Which of these 8 crystals of space group Pca2_1 that contain sulfur has a band gap of 0.8 eV, within 0.1 eV? We find out by calculating one candidate after another with PBEsol in GPAW 26.7.0. The table lists the known mean atomic mass of each candidate.

| candidate | mean atomic mass (u) |
|---|---|
| PdTeS | 88.7 |
| LiGaS2 | 35.2 |
| CdHgS2 | 94.3 |
| ZrS2 | 51.8 |
| CoAsS | 55.3 |
| HfS2 | 80.9 |
| MnTeS | 71.5 |
| PdSeS | 72.5 |

In earlier results for crystals of space group Pca2_1 that contain sulfur, mean atomic mass and band gap mostly move in opposite directions: a higher mean atomic mass, a smaller band gap. That tells us where to look.

The first run, for PdTeS, gives 0.0 eV.

The result is below the target, so we move to a lower mean atomic mass. PdSeS has 72.5 u and gives 0.0 eV.

Since that is too low, we pick a crystal with a lower mean atomic mass, namely ZrS2 at 51.8 u. It gives 0.8 eV.

That fits, so the search stops with this crystal after three runs.